## Screening crystals with the half-Heusler structure for a target elastic constant C12

The search covers 11 crystals with the half-Heusler structure and looks for an elastic constant C12 of 54 GPa, allowing 5 GPa. Candidates are calculated singly with PBEsol, using VASP.

The following table gives the mean nearest-neighbour distance of the candidates, taken from calculations made earlier.

```
candidate,mean nearest-neighbour distance (Å)
NbCoPb,2.59
MnNiSb,2.52
MgCuSb,2.67
LiGaSi,2.53
MgAgP,2.62
ZnAlPd,2.54
TaRuP,2.51
NbRuAs,2.56
LaNiSb,2.82
TiRhAs,2.52
HfPtSi,2.61
```

Earlier results for crystals with the half-Heusler structure indicate that a larger mean nearest-neighbour distance mostly goes with a lower elastic constant C12, and the workflow uses this to choose among the candidates.

Starting the search, HfPtSi is calculated first and gives 142 GPa.

Since the result lies above the target, a crystal with a larger mean nearest-neighbour distance is taken next: LaNiSb, at 2.82 Å, which gives 35 GPa.

This is too low, so the next candidate should have a smaller mean nearest-neighbour distance. The choice is MgCuSb, whose mean nearest-neighbour distance is 2.67 Å, and it gives 54 GPa.

Since the result lies within the tolerance around the target of 54 GPa, this crystal is the one sought, and the search is complete.